At what share of Cd replaced by Mg does the lattice parameter a of CdO (zinc blende) reach 5.0633 Å, within 0.0200 Å? Calculations with PBEsol in Quantum ESPRESSO 7.5 answer the question. Runs were possible at a fixed set of values, namely 0, 25, 50, 75 and 100 %.

We start at 75 %. The result is 4.6907 Å. That is too low. A single run does not show which way to go, so a second run follows at 25 %. It gives 4.9374 Å. That was the right direction, just too short a step. So we push on to 0 %. The result is 5.0668 Å. This result is close enough to the target of 5.0633 Å. The search is over after three runs. Interpolation between the runs suggests that 0.7 % would give exactly 5.0633 Å.